# Screening of crystals of space group I-42m for a target minimum direct gap

The task was to find which of 12 crystals of space group I-42m had a minimum direct gap of 1.561 eV, within 0.200 eV. The minimum direct gap was calculated with HSE06@PBE in GPAW for one candidate at a time. All crystals had first been relaxed with PBE, and these structures were then used for the calculations.

The known mean atomic mass of the candidates is listed in the next table.

<table>
<tr><th>candidate</th><th>mean atomic mass (u)</th></tr>
<tr><td>SrCaZr2O6</td><td>41</td></tr>
<tr><td>MgBe3O4</td><td>14</td></tr>
<tr><td>BaSrZr2O6</td><td>50</td></tr>
<tr><td>Tl2CdSnTe4</td><td>144</td></tr>
<tr><td>ZnBe3O4</td><td>20</td></tr>
<tr><td>Rb3NbSe4</td><td>83</td></tr>
<tr><td>GaInTl2Se4</td><td>114</td></tr>
<tr><td>Y2ZnSe4</td><td>80</td></tr>
<tr><td>BaZr2SnO6</td><td>53</td></tr>
<tr><td>Zr3HfSe8</td><td>90</td></tr>
<tr><td>Hf3SnO8</td><td>65</td></tr>
<tr><td>GaHgSe2</td><td>107</td></tr>
</table>

For crystals of space group I-42m, earlier results had shown that a higher mean atomic mass mostly went with a smaller minimum direct gap. The next candidate was chosen with this in mind.

First, MgBe3O4 was calculated, giving a minimum direct gap of 7.466 eV. To bring the value down, a candidate with a higher mean atomic mass was needed. The choice was GaInTl2Se4, at 114 u, and its result was 1.157 eV. A linear estimate from the last two results placed the target at a mean atomic mass of about 108 u. The nearest candidate left was GaHgSe2 (107 u), which gave 1.169 eV. To bring the value up, a candidate with a lower mean atomic mass was needed. The choice was Zr3HfSe8, at 90 u, and its result was 1.685 eV. This was the crystal that was being looked for, so the search ended.